Runs with PBE in the unnamed code were used to locate the pressure at which the density of Y2HfGeO7 (Cm) equals 6.51 g/cm³ to within 0.03 g/cm³. We can run the calculations at 0, 2.5, 5, 7.5 and 10 GPa and at no other setting.

Starting at 0 GPa, the result is 6.36 g/cm³.

So far the value is too low. The next setting follows from the fact that pressure raises the density, which points to 2.5 GPa. Its result is 6.52 g/cm³.

This is close enough to 6.51 g/cm³, and the search ends after two runs.